A search was made among 13 crystals of space group Fm-3m for a net spin moment per atom of 0.26 μB, within 0.03 μB, with each candidate calculated in turn using PBE in GPAW.

Values of the volume per atom for each candidate were available from earlier calculations and are listed in the following table.

| candidate | volume per atom (Å³) |
|---|---|
| VWCl2F6 | 14.3 |
| Mn3Al | 11.7 |
| HfCrF6 | 17.5 |
| MnNi6O8 | 9.9 |
| Na6MnCl8 | 24.1 |
| Fe3Mo | 12.5 |
| Ba2MgIrO6 | 13.6 |
| TaFePb2O6 | 13.2 |
| Cs2CuF6 | 21.1 |
| Rb2TiAgF6 | 17.6 |
| Li6FeCl8 | 18.3 |
| Zr2Co21B6 | 10.2 |
| Ta2Co21B6 | 10.0 |

Earlier results for crystals of space group Fm-3m showed that those with a larger volume per atom mostly had a smaller net spin moment per atom, and this guided the choice of candidates.

The first calculation, for Cs2CuF6, yielded 0.11 μB. As the value fell short of the target, the next candidate was Li6FeCl8, whose volume per atom was smaller at 18.3 Å³. The result was 0.27 μB. This crystal satisfied the requirement of 0.26 μB, and the search closed after two runs.